Calculations with SevenNet-l3i5+D3(BJ), carried out in SevenNet, were used to determine the share of Se replaced by S at which the lattice parameter c of Bi2TeSe2 (R-3m) equals 9.819 Å within 0.020 Å. The search is restricted to the computed settings, namely 0, 25, 50, 75 and 100 %.

A first calculation at 75 % gives 9.855 Å. As the result exceeds the target and its dependence is not yet known, a further run is made at 25 %. It gives 10.026 Å. The change went in the wrong direction. The search therefore turns to 100 %, which gives 9.777 Å. No setting meets the tolerance. The target of 9.819 Å lies between the results for the neighbouring settings 75 % and 100 %, but neither is close enough. The closer of the two is 75 %, with 9.855 Å. A straight line between the two results reaches the target at about 87 %.